**Search over pressure for a prescribed density of Ti2Mo2CN (I-4m2)**

Using GPAW with PBEsol, we determined which pressure brings the density of Ti2Mo2CN (I-4m2) to 7.41 g/cm³, allowing a deviation of 0.02 g/cm³. Runs are available at 0, 3, 6 and 12 GPa and at no other settings.

We began at 0 GPa, which yields 7.01 g/cm³. Given that pressure raises the density, and that the value found so far is too low, the search continues at 6 GPa. The result there is 7.22 g/cm³. A straight line through the last two runs reaches the target at about 11.4 GPa. The nearest available setting is 12 GPa, which gives 7.42 g/cm³. With the target of 7.41 g/cm³ now matched within the tolerance, the search ends after three runs.